The question is which of 9 crystals that contain phosphorus has a density of 0.906 g/cm³, within 0.200 g/cm³. Candidates were calculated one after another with PET-OMat-S using UPET. For all candidates, the mean atomic mass is known in advance, as listed below.

| candidate | mean atomic mass (u) |
|---|---|
| Ta2CrMoP4 (P3m1) | 79.2 |
| HfP (P6_3/mmc) | 104.7 |
| SrTiNi2P2 (R3m) | 52.5 |
| CoNiPI (P3m1) | 68.9 |
| AlGaInP3 (Imm2) | 50.7 |
| MgSnP2 (I-42d) | 51.2 |
| Na3P (ReO3 type) | 25.0 |
| Au2SiP2 (Cmcm) | 96.8 |
| VCo2MoP4 (P-6m2) | 48.6 |

The selection was guided by earlier results for crystals that contain phosphorus, in which a higher mean atomic mass is mostly accompanied by a higher density.

The search was begun with Ta2CrMoP4, for which 8.946 g/cm³ was obtained.

A crystal with a lower mean atomic mass was needed after this high value, and Na3P, at 25.0 u, was calculated, giving 0.994 g/cm³.

With this, the sought crystal was found after two runs in total.